# Selection of a crystal by mean nearest-neighbour distance from crystals that contain zinc

Calculations with PET-MAD-S 1.6+D3(BJ) in UPET are made for one candidate at a time, to find which of 11 crystals that contain zinc has a mean nearest-neighbour distance of 2.182 Å within 0.020 Å. For every candidate, the mean atomic mass is already available, as listed below.

```
candidate	structure	mean atomic mass (u)
Rb2MgZnF6	P4/mmm	37.46
ZnCdSeS	Cm	72.21
ZnHgS2	P-4m2	82.52
KZnP	P6_3/mmc	45.15
Zn2CdS3	Imm2	56.56
Zn6SeS5	P3m1	52.63
MgZnHg2S4	P3m1	77.39
MgZnO2	Cmmm	30.42
Zn4Se3S	Pm	66.31
Zn3Cd2Te4Se	R3m	101.03
Zn2TeSe	P3m1	84.33
```

Earlier results for crystals that contain zinc indicate that a higher mean atomic mass mostly comes with a larger mean nearest-neighbour distance, and the candidates are chosen with this in mind. The first candidate is ZnCdSeS, for which a mean nearest-neighbour distance of 2.407 Å is obtained. Since the target has been exceeded, KZnP is chosen for its lower mean atomic mass of 45.15 u, and it gives 2.689 Å. For KZnP, the value departs from the target against expectation. Evidently more than the mean atomic mass matters, and further candidates are calculated. As the value is too high, MgZnO2 is calculated next, its mean atomic mass being lower at 30.42 u. The result is 1.937 Å. A mean atomic mass of about 35.22 u is estimated for the target by a straight line through the last two points. Rb2MgZnF6, with 37.46 u, comes nearest and yields 2.192 Å. The target value of 2.182 Å is reached with this crystal, after four runs in total.